At which thickness of a film with (001) faces does SiO2 (rutile) reach a band gap of 1.917 eV, within 0.020 eV? We determine this by PBE+D3(BJ) calculations with VASP 6.6.1. Structural relaxation was done beforehand, with PBE. For this question, only the settings 4, 8.1, 12.1 and 16.2 Å are open to us in the runs.

Run 1 is made at 16.2 Å. Result: 2.420 eV. Because the opening run was made at an extreme setting and already gave a value that is too high, the search can only move in one direction. We continue with 12.1 Å, which yields 2.418 eV.

The direction was right, but the step was too short. The next run is at 8.1 Å, further on. It gives 2.405 eV. The last step went the right way but not far enough. We go further, to 4 Å, and obtain 1.929 eV. That is close enough to the target, and no further run is needed.